**Search for a target minimum direct gap among crystals of space group R3m**

The target was a minimum direct gap of 2.16 eV, within 0.10 eV, and the candidates were 10 crystals of space group R3m. I calculated them one at a time with PBEsol in VASP 6.6.1. Here is the mean atomic mass for each candidate, which was known beforehand.

| candidate | mean atomic mass (u) |
|---|---|
| CaMgSO | 28.11 |
| MgZn4O5 | 36.58 |
| YAsO3 | 42.36 |
| GeC | 42.32 |
| YScN2 | 40.47 |
| AgBS2 | 45.70 |
| MgZn3CdSe5 | 72.77 |
| ScAlTeC | 52.89 |
| Al2In2AsP3 | 56.43 |
| Zn5Te3S2 | 77.38 |

In earlier results for crystals of space group R3m, the minimum direct gap was mostly smaller when the mean atomic mass was higher, which I used to pick the next candidate. The search began with MgZn3CdSe5, for which I got 0.91 eV. Too low, so I moved to a lower mean atomic mass and tried Al2In2AsP3, whose mean atomic mass is 56.43 u. The result was 0.82 eV. The step to Al2In2AsP3 led away from the target, against expectation, so the mean atomic mass did not tell the whole story. The search continued. Since the value was too low, I went for YScN2, with a lower mean atomic mass of 40.47 u. It came out at 2.17 eV. That matched the target of 2.16 eV within the tolerance, which made this crystal the answer.